# The minimum direct gap of AlP (zinc blende) as a function of pressure

At which pressure does AlP (zinc blende) have a minimum direct gap of 3.558 eV, within 0.002 eV? Calculations with WC in SIESTA provide the answer. We cannot choose the setting freely, because runs are possible only at 0, 1.5, 3 and 6 GPa.

The search begins at 0 GPa, where the value is 3.305 eV.

Since the first run, made at the end of the range, gave a value that was too low, every setting that could raise it lies on the same side. We take 3 GPa next and find 3.559 eV.

This agrees with the target within the tolerance, which concludes the search.

Interpolating between the calculated points gives about 2.99 GPa as the setting for exactly 3.558 eV.